We searched 10 crystals of space group P3m1 that contain selenium for a crystal whose minimum direct gap equals 0.75 eV to within 0.05 eV, calculating one candidate at a time with PBE+D3(BJ) in GPAW 26.7.0.

Values of the volume per atom from earlier calculations are given for all candidates in the table that follows.

| candidate | volume per atom (Å³) |
|---|---|
| ZnCdSe2 | 25.4 |
| Zr2Se3S | 23.6 |
| BeCd2SeS2 | 22.1 |
| PtSn2SeS5 | 21.2 |
| TiSn4SeS9 | 21.9 |
| Bi2TeSe | 31.2 |
| AlGa2InSe4 | 25.7 |
| Cd2HgSeS2 | 26.4 |
| Zn3SeS2 | 20.5 |
| SiSeS | 19.3 |

Candidates were selected using the trend found earlier for crystals of space group P3m1 that contain selenium: a larger volume per atom mostly came with a smaller minimum direct gap.

The search began with PtSn2SeS5, which gave 1.29 eV. The value was above the target. A crystal with a larger volume per atom, ZnCdSe2 at 25.4 Å³, was calculated next and yielded 0.73 eV. With this result, the crystal that was looked for had been found.